At which biaxial strain in the (100) plane the density of SiGeSn2O8 (Pmmm) comes to 6.091 g/cm³, within 0.010 g/cm³, is settled here by calculations with r2SCAN in VASP 6.6.1. Within this work, runs are possible at -1, 0, +1 and +2 % and at no other settings.

A first run is made at 0 % and gives 6.177 g/cm³.

It is known that stretching a crystal usually lowers its density. With the present value too high, the next run therefore uses +1 %, which yields 6.096 g/cm³. Since this result is close enough to the target of 6.091 g/cm³, the search ends.